Calculations with optB86b-vdW in VASP 6.6.1 are used to identify which of 12 crystals of four elements has a mean nearest-neighbour distance of 2.120 Å, within 0.020 Å. The candidates are treated one at a time.

The table below lists the candidates together with their mean atomic masses, which are already known.

```
candidate            mean atomic mass (u)
PtSnSe2S2 (Pm)                      89.31
Fe3CoNi5Pt3 (Pmm2)                  92.10
Al2In2As3P (R3m)                    67.42
TiTaAl5W (P4/mmm)                   68.45
Hf2Ti3C2N3 (I4/mmm)                 56.66
NaCNO (R3m)                         16.25
In4Te2SeS (P3m1)                   103.19
Cd4TeSeS2 (P4mm)                    90.04
AlBSbP (P3m1)                       47.63
Ba2TiRuO6 (Fm-3m)                   51.96
Ga4Te2SeS (P3m1)                    80.64
ReWTe2S2 (P3m1)                    114.89
```

Within crystals of four elements, earlier results show a larger mean nearest-neighbour distance mostly accompanying a higher mean atomic mass, which guides the selection.

The first candidate is PtSnSe2S2, whose mean nearest-neighbour distance comes out as 2.491 Å.

This is too high, so a crystal with a lower mean atomic mass is taken next: Hf2Ti3C2N3, whose mean atomic mass is 56.66 u. It gives 2.124 Å.

This crystal is the one looked for, and no further candidates need to be examined.